**Selecting one of the crystals that contain aluminium by its minimum direct gap**

In this section, 14 crystals that contain aluminium were searched for one with a minimum direct gap of 3.13 eV to within 0.08 eV. The runs were made one after another with MS2 in GPAW. All structures used here had first been relaxed with LDA. For every candidate, the mean atomic mass had been known beforehand. The values are given below.

```
candidate	structure	mean atomic mass (u)
Al2GaInSe6	Cm	71.23
AlGa2P3	P3m1	43.23
ZnAlBiS4	I-4	61.37
AlB3P4	P-43m	22.91
AlP	wurtzite	28.98
AlGaSbAs	P3m1	73.35
Al2GaInO6	Cm	33.45
AlSb	wurtzite	74.37
Al3AsP2	I-4m2	36.30
ScAlInN3	P3m1	38.13
Al2GaInS6	Cm	43.09
AlN	wurtzite	20.49
ZnAlGaS4	I-4	41.48
AlAs	wurtzite	50.95
```

Among crystals that contain aluminium, a higher mean atomic mass had mostly gone with a smaller minimum direct gap in earlier results. The choice of candidates followed this trend.

For ScAlInN3, the first candidate, the minimum direct gap was 2.66 eV. Since the result was too low, the search moved to AlP, a crystal with a lower mean atomic mass of 28.98 u. Its value was 3.12 eV. This result met the target of 3.13 eV within the tolerance, so the crystal sought had been identified after two runs.